The question is which of 12 crystals of three elements has a bulk modulus within 10.0 GPa of 141.9 GPa. Calculations with SevenNet-0 in SevenNet 0.13.0 are made for one candidate after another.

The mean nearest-neighbour distance of each candidate is known from earlier calculations. The following table lists these values.

```
candidate,structure,mean nearest-neighbour distance (Å)
CsSrH3,cubic perovskite,2.66
TaNb5N6,Imm2,2.23
Al2PBr,Pmn2_1,2.36
Be7HgTe8,Pm,2.47
ScInO3,R-3c,2.07
LuTaS4,P-4m2,2.62
Mn2Ni9Pt,Cmmm,2.48
Rb4AsF,R-3m,3.02
Hf2GeO6,P-3m1,2.09
ZnGeAs2,P-4m2,2.48
Ta5NbC6,C2/m,2.23
Si5Ge2Pb,R3m,2.41
```

Earlier results for crystals of three elements show that those with a larger mean nearest-neighbour distance mostly have a lower bulk modulus. This guides the choice of candidates.

The first candidate is Al2PBr. Its bulk modulus comes out as 21.3 GPa. A result that is too low calls for a smaller mean nearest-neighbour distance. The candidate ScInO3 has 2.07 Å. It yields 145.5 GPa. With this result, the target of 141.9 GPa is met within the tolerance. The crystal sought has thus been found.